The goal is a density of 11.546 g/cm³ for AlCuPtRh (F-43m), within 0.020 g/cm³. We vary the pressure and calculate with SevenNet-0 in SevenNet 0.13.0. Calculations are available only at 0, 3, 6 and 9 GPa.

We start at 3 GPa. This gives 11.703 g/cm³. The current result is too high. It is known that pressure raises the density. The search therefore moves to 0 GPa, which gives 11.536 g/cm³. The target is reached within the tolerance. In total, two runs were made.